Which of the crystals that contain boron has the desired formation energy?

To find a formation energy of -0.2769 eV/atom, within 0.0400 eV/atom, among 12 crystals that contain boron, I ran PET-OMAD-S calculations in UPET 0.3.1 for one candidate after another. Listed here is the volume per atom of each candidate, as obtained in earlier calculations.

```
candidate     structure  volume per atom (Å³)
In3B3As2P4           Cm                18.721
YZr3B8           P6/mmm                10.469
AlInB4Sb6            Cm                21.904
AgBS2             I-42d                15.672
B2PN                R3m                 8.674
AlGa3B2N6            Cm                 9.319
In4B2Sb2AsP3         Cm                20.967
InBN2              P3m1                10.466
YScBN3             I4mm                11.636
Al2In2BN5         I-4m2                11.239
Ga3BSbP3           Pmm2                19.399
YScB4N6              Cm                 8.089
```

As a guide, earlier results for crystals that contain boron suggest that a larger volume per atom usually goes with a higher formation energy, and candidates are chosen on that basis. Starting with YScBN3, the result is -0.8040 eV/atom. Since the result is below the target, I chose a crystal with a larger volume per atom, namely AgBS2 (15.672 Å³), which gave -0.2957 eV/atom. This crystal is accordingly the one that was being looked for, and no further candidates need to be examined.